I sought the strain along [110] under uniaxial stress at which the mean nearest-neighbour distance of SiGe (I-4m2) reaches 2.4103 Å within 0.0006 Å, using r2SCAN calculations in GPAW. Calculations can be carried out only at the following settings: 0, +1, +2 and +3 %.

The first run, at 0 %, gave 2.3975 Å.

It is known that stretching a crystal usually moves its atoms apart. As my value so far was too low, I moved to +1 %, where the calculation gave 2.4013 Å.

From a linear estimate through the last two points, the target should lie at roughly +3.4 %. I chose +3 % as the nearest available setting, which gave 2.4100 Å.

This lies within the tolerance around the target of 2.4103 Å, so I ended the search after three runs.